Target for this search: a density of 6.95 g/cm³ for HfSeS (P3m1), within 0.01 g/cm³, set by choosing the strain along [1-100] under uniaxial stress. The runs are done with rev-vdW-DF2 in CP2K 2026.2. We can run the calculations at -1.5, -0.75, 0, +0.75 and +1.5 %, and at no other settings.

At +1.5 %, the first result is 6.86 g/cm³. At present the value is too low. Physics tells us that stretching a crystal usually lowers its density, so 0 % comes next. Its result is 6.92 g/cm³. A straight line through the last two runs reaches the target at about -0.75 %. The nearest available setting is -0.75 %, which gives 6.95 g/cm³. That is close enough to 6.95 g/cm³, and the search stops after three runs.